The goal here is to find, among 11 crystals that contain antimony, a crystal with a mean nearest-neighbour distance of 2.8509 Å, within 0.0300 Å. Each candidate is calculated separately with vdW-DF-cx in SIESTA. The following table shows the known mean atomic mass of each candidate.

```
candidate           mean atomic mass (u)
TaSbS5 (Amm2)                      66.14
BiSbTe (P3m1)                     152.78
Ga4SbAs2P (R3m)                    72.68
InCu2Sb (P-6m2)                    90.92
BiSbBr6 (C2)                      101.27
GaBSbN (P-6m2)                     54.08
Ge2BiSbSe5 (R3m)                   96.76
In3SbP2 (I-4m2)                    88.03
ScSbO3 (R3m)                       42.94
AlIn2TlSb4 (P-4m2)                118.51
Sc3SbTe6 (R3m)                    102.22
```

For crystals that contain antimony, a higher mean atomic mass has mostly gone together with a larger mean nearest-neighbour distance in earlier results, and this helps us decide which candidate to try. The first candidate is Sc3SbTe6, with a mean nearest-neighbour distance of 2.9083 Å. Too high. The next choice is Ge2BiSbSe5, with a lower mean atomic mass of 96.76 u, and it yields 2.7980 Å. Since the result is below the target, we look for a higher mean atomic mass. BiSbBr6, at 101.27 u, gives 2.8572 Å. Since this is close enough to 2.8509 Å, we have found the crystal and stop here after three runs.